We calculate the density of Pd2Pt4Si2Ge (Immm) with PBE in CP2K at several values of the strain along [010] under uniaxial stress, and stop when it reaches 12.73 g/cm³ within 0.01 g/cm³. We restrict the search to -1.5, 0, +1.5 and +3 %, since the setup allows runs at these settings only.

We start at −1.5 % and get 12.76 g/cm³.
The current value is too high, and stretching a crystal usually lowers its density. The next run therefore uses 0 % and returns 12.73 g/cm³.
That meets the tolerance, and the search for 12.73 g/cm³ ends here.